# Search among crystals that contain arsenic for a given band gap

To find which of 10 crystals that contain arsenic has a band gap of 1.769 eV within 0.100 eV, I calculated the candidates one by one using VASP at the G0W0@PBE level. The crystal structures were relaxed beforehand with a different method, r2SCAN. The mean atomic mass of each candidate is already known and is listed below.

| candidate | mean atomic mass (u) |
|---|---|
| In4AsP3 (Cm) | 78.39 |
| Ta2SbAsO8 (P1) | 57.21 |
| GaAl3As4 (P-43m) | 56.29 |
| AlInAs2 (R3m) | 72.91 |
| AlIn5As4P2 (Pmm2) | 80.23 |
| Al3InAs4 (Amm2) | 61.93 |
| AlGaInAs3 (P3m1) | 72.72 |
| B3AsO6 (C2) | 20.33 |
| AlIn3As2P2 (Cmm2) | 72.90 |
| Al3Ga3SbAs3P2 (Cm) | 58.22 |

Earlier results for crystals that contain arsenic show that those with a higher mean atomic mass mostly have a smaller band gap, and I used this to guide the choice.

1. A first calculation for AlInAs2 gave 1.271 eV.
2. As the result was below the target, the next candidate needed a lower mean atomic mass. AlGaInAs3, with 72.72 u, gave 0.829 eV.
3. The result for AlGaInAs3 moved away from the target, against the rule of thumb, so the mean atomic mass is not all that counts. To bring the value up, I chose Al3InAs4, whose mean atomic mass is lower at 61.93 u. Its result was 1.738 eV.

That places the crystal within the tolerance, and the search among the candidates ended there.